At which biaxial strain in the (11-20) plane does the strain normal to the plane of Tl3AsS3 (R3m) reach 3.162 %, within 0.200 %? Calculations with PBEsol in CP2K can answer this. Runs were possible at a fixed set of settings only. These were -2, -1, +1 and +2 %.

The search begins at -1 %, with a result of 1.088 %. It is known that a crystal that is stretched in a plane usually gets thinner across it. With the value too low, the search turns to -2 %. The result there is 3.034 %. That is within the tolerance, and the search ends.